We search 8 films that contain oxygen for one with an electron affinity of 2.742 eV within 0.070 eV, calculating the electron affinity with TM in VASP for one candidate at a time. Before these calculations, the crystal structures are relaxed with HSE06.

Earlier calculations report the band gap of all candidates, and the table below summarises these values.

```
candidate        crystal structure    film  band gap (eV)
NbGaO4(001)                   P2/c  12.4 Å            2.9
SrTa2O6(10-11)               P-31m  10.4 Å            4.3
ScZrTaO6(100)               P4_2nm   4.8 Å            4.0
GaBiTeO6(11-20)               P312  10.4 Å            2.4
CaSnO3(10-11)                  R-3  13.6 Å            1.9
HfO2(110)                   P2_1/c   3.6 Å            3.9
Ga2O3(010)                    Pbcn  10.0 Å            1.2
ZnSiO3(11-20)                  R-3   9.5 Å            3.0
```

The choice follows a trend from earlier results for films that contain oxygen: those with a larger band gap mostly show a smaller electron affinity.

A first calculation for GaBiTeO6(11-20) gives 4.571 eV.

This is too high, so we turn to a crystal with a larger band gap: SrTa2O6(10-11), with 4.3 eV, gives 2.755 eV.

This crystal therefore matches the target of 2.742 eV, and the search stops after two runs.